Task: find the strain along [0001] under uniaxial stress that gave Mo2TeSe3 (P3m1) a transverse strain of 0.11 %, to within 0.01 %. The calculations were done with PBE+D3(BJ) in VASP 6.6.1. Calculations were limited to the settings -1.5, -0.75, +0.75 and +1.5 %.

A first run was made at +1.5 %. It gave -0.09 %. The result so far was too low. Since a crystal that is stretched in one direction usually shrinks across it, the next run used -0.75 %, which gave 0.05 %. According to a straight line through the two latest points, the target lay near -1.71 %. A run at -1.5 %, as close to this as possible, gave 0.11 %. The value was within the tolerance of the target, which ended the search.